## Selecting among films with (100) faces that contain tin by surface energy

The search covers 9 films with (100) faces that contain tin, looking for a surface energy of 1.339 J/m² with a tolerance of 0.040 J/m². Each candidate is calculated separately with PBEsol in SIESTA.

Earlier calculations give the mean nearest-neighbour distance of each candidate, listed in the table below.

```
candidate      crystal structure    film  mean nearest-neighbour distance (Å)
CuAuSn(100)               I4/mmm   8.1 Å                                 2.64
Ag3Sn(100)                  Pmmn   4.8 Å                                 2.94
Sn4Pb(100)                 I-4m2   4.7 Å                                 2.99
Pt2SiSn(100)              Pmn2_1   5.4 Å                                 2.47
Cu3Sn(100)                  Pmmn   8.7 Å                                 2.60
SnO2(100)                   Pbcn   7.2 Å                                 2.04
SnPbSe2(100)              P4/nmm   4.3 Å                                 2.82
AuSn2Pb2(100)               Aea2  10.4 Å                                 2.85
BaSn(100)                   Cmcm  10.7 Å                                 3.21
```

The choice is guided by earlier results for films with (100) faces that contain tin: in these, a larger mean nearest-neighbour distance mostly comes with a lower surface energy.

The search opens with Pt2SiSn(100), at 1.514 J/m². A value that is too high calls for a larger mean nearest-neighbour distance, so Cu3Sn(100), whose mean nearest-neighbour distance is 2.60 Å, is calculated next, giving 1.361 J/m². This is the crystal that matches 1.339 J/m², found after two runs.